# Locating a given longitudinal speed of sound among crystals of four elements

This entry documents a search among 11 crystals of four elements for a longitudinal speed of sound of 5.43 km/s (tolerance 0.10 km/s), evaluating candidates individually with MACE-MPA-0 in MACE 0.3.16.

The following table gives the known mean atomic mass for all candidates.

| candidate | structure | mean atomic mass (u) |
|---|---|---|
| Zn2InPN4 | I-4 | 41.6 |
| GaCd4AgO6 | P2/m | 60.3 |
| TaNbCN | P-6 | 75.0 |
| Al4In3As3P4 | R3m | 57.2 |
| Ba2ScNbO6 | Fm-3m | 50.9 |
| Na2ZnSiO4 | C222_1 | 25.4 |
| Al2SiGeO7 | Cm | 24.2 |
| ZrVMoN3 | I4mm | 46.7 |
| In5As2P2N | R3m | 80.0 |
| TaNb5Co4Cu2 | I4/mmm | 84.0 |
| Zr3Hf4TiO4 | Cm | 91.6 |

Among crystals of four elements, a higher mean atomic mass has mostly gone with a lower longitudinal speed of sound in earlier results, and the search uses this as a guide.

For GaCd4AgO6, the first crystal calculated, the longitudinal speed of sound is 4.04 km/s. Since the result is below target, Zn2InPN4 is chosen for its lower mean atomic mass of 41.6 u. It gives 6.48 km/s. A linear estimate from the last two results places the target near a mean atomic mass of 49.6 u. The closest remaining candidate is Ba2ScNbO6, at 50.9 u, which yields 6.66 km/s. The result for Ba2ScNbO6 does not follow the rule of thumb and lies further from the target. The mean atomic mass alone is thus an incomplete guide. As the result exceeds the target, the next candidate should have a higher mean atomic mass. Al4In3As3P4, with 57.2 u, yields 5.47 km/s. The search is complete: Al4In3As3P4 reaches 5.47 km/s, within the tolerance.